## Lattice parameter a of Ga3AlAs4 (P-43m) as a function of pressure

Target: a lattice parameter a of 5.6362 Å for Ga3AlAs4 (P-43m), within 0.0060 Å. Setting: pressure. Method: r2SCAN in GPAW 26.7.0. The available settings are limited to 0, 2, 4 and 6 GPa.

First up is 0 GPa, giving 5.6805 Å. So far the result is too high, and pressure usually shortens the lattice parameters. That points to 4 GPa, and the run there gives 5.5905 Å. By a linear estimate from the last two points, the target sits at about 2.0 GPa. The run at 2 GPa, the closest available, gives 5.6329 Å. That falls within tolerance, which finishes the search in three runs.